Which of these 12 crystals that contain sulfur has a maximum zone-centre phonon frequency without LO shift of 210.12 cm⁻¹, within 8.00 cm⁻¹? Each candidate is calculated in turn, with MACE-MPA-0 in MACE. The table lists the mean nearest-neighbour distance of each candidate. The values come from earlier calculations.

| candidate | structure | mean nearest-neighbour distance (Å) |
|---|---|---|
| Ge2BiSb3S8 | C222 | 2.71 |
| TiSnS | P3m1 | 2.58 |
| RuS2 | rutile | 2.32 |
| CuS | P6_3mc | 2.27 |
| Pb5SeS4 | R-3m | 3.02 |
| SnPb4Te3S2 | R-3m | 3.13 |
| CdS | wurtzite | 2.57 |
| Cd3TeSeS | Imm2 | 2.68 |
| HfTiS4 | P2_1/m | 2.50 |
| Al2In2S3O3 | R3 | 2.16 |
| Hf2SeS3 | Imm2 | 2.57 |
| TaNbAg2S6 | Pmc2_1 | 2.40 |

Earlier data on crystals that contain sulfur help here. Those with a larger mean nearest-neighbour distance tend to have a lower maximum zone-centre phonon frequency without LO shift. So the mean nearest-neighbour distance points to the next candidate.

The first candidate is Al2In2S3O3. Its maximum zone-centre phonon frequency without LO shift comes out at 519.36 cm⁻¹.

The last result is too high. So a crystal with a larger mean nearest-neighbour distance is next: SnPb4Te3S2, with 3.13 Å. It gives 205.09 cm⁻¹.

The result is within the tolerance. The search ends with this crystal.